The aim is to find the pressure at which the mean nearest-neighbour distance of CdSnO2 (P4mm) reaches 2.176 Å, within 0.001 Å. This is determined by a series of r2SCAN+D3(BJ) calculations in the unnamed code. Within this study, a crystal can be evaluated at 0, 0.5, 1 and 2 GPa only.

The initial setting is 0 GPa. This gives 2.179 Å. So far the value is too high. It is known that pressure usually brings the atoms closer together. The search therefore moves to 1 GPa, and the result is 2.173 Å. A linear estimate from the two latest runs gives approximately 0.50 GPa. The nearest available setting is 0.5 GPa, where the result is 2.176 Å. This value satisfies the tolerance, and the search therefore ends.

The runs described above are listed below in the order in which they were carried out.

```
pressure (GPa)  mean nearest-neighbour distance (Å)
0                                             2.179
1                                             2.173
0.5                                           2.176
```